Task: find the share of Se replaced by S at which Ga2TeSe2 (I4_1md) has a Debye temperature of 200 K, give or take 2 K. Each run uses PBEsol in VASP. Bear in mind that the runs are limited to 0, 25, 50, 75 and 100 %.

A first calculation at 75 % gives 227 K.

The result lies above the target, and one run gives no direction. So we also run at 25 %, which gives 205 K.

The value moved towards the target but did not reach it. So we carry on to 0 %. It gives 194 K.

Here no setting is good enough. The target, 200 K, lies between the results for 0 % and 25 %, which are neighbours. Both are outside the tolerance. Of the two, 25 % comes closest with 205 K. Interpolating linearly, the target would be reached at about 14 %.